The aim here is to find at which biaxial strain in its plane the band gap of Mo4Se7S (single layer) comes to 1.572 eV, within 0.005 eV. I answer this with PBEsol calculations in GPAW 26.7.0. Calculations can be carried out only at the following settings: -1, 0, +1 and +2 %.

My first run used 0 % and gave a value of 1.559 eV. With the result below the target and no direction yet known, I tried −1 % next, which gave 1.571 eV. The result agrees with the target within the tolerance, and the search was complete after two runs.